The following question is considered: at which pressure is a mean nearest-neighbour distance of 2.4159 Å obtained for Co3Rh2 (Fmmm), within 0.0020 Å? It is answered by calculations with PBEsol in VASP. The settings open to calculation are restricted to 0, 2.5, 5 and 10 GPa.

A value of 2.3960 Å results from the first run, at 10 GPa.

Because the current result is too low and pressure usually brings the atoms closer together, the search proceeds to 5 GPa. The value found there is 2.4118 Å.

The direction of the last step was correct, but its size was too small. At 0 GPa, further along, 2.4292 Å is obtained.

With the target enclosed by the runs at 0 GPa and 5 GPa, the intermediate setting 2.5 GPa is chosen next. It gives 2.4203 Å.

Neither 2.5 GPa nor 5 GPa gives a result within the tolerance, even though these two neighbouring settings bracket the target of 2.4159 Å. The closer of the two is 5 GPa, with 2.4118 Å. By linear interpolation, the target would be met at about 3.8 GPa.